Goal: find the biaxial strain in the (100) plane at which Ge3Sn3N8 (Pm) has a density of 5.567 g/cm³ (±0.006 g/cm³). All runs used SevenNet-l3i5+D3(BJ) in SevenNet 0.13.0. Runs are only available at 0, +0.75, +1.5 and +2.25 %.

A first run at +2.25 % gives 5.459 g/cm³. Stretching a crystal usually lowers its density. With the current value too low, that points to +1.5 %, and the run there gives 5.490 g/cm³. A linear estimate from the last two runs points to about -0.36 %, so I ran the nearest setting, 0 %: 5.569 g/cm³. Close enough to 5.567 g/cm³, so that ends the search after three runs.